The question was at which biaxial strain in the (001) plane the volume per atom of Cs2NiBrCl5 (I4mm) reaches 32.237 Å³, within 0.060 Å³. It was answered by calculations with HSE06 in VASP. Runs can only be carried out at the following settings: -1.2, 0, +1.2 and +2.4 %.

The search was started at -1.2 %, where 31.398 Å³ was obtained.

Because the result so far was too low and stretching a crystal usually gives it more volume, +1.2 % was chosen next. It gave 32.227 Å³.

With this result the target of 32.237 Å³ is reached within the tolerance, and the search was ended after two runs.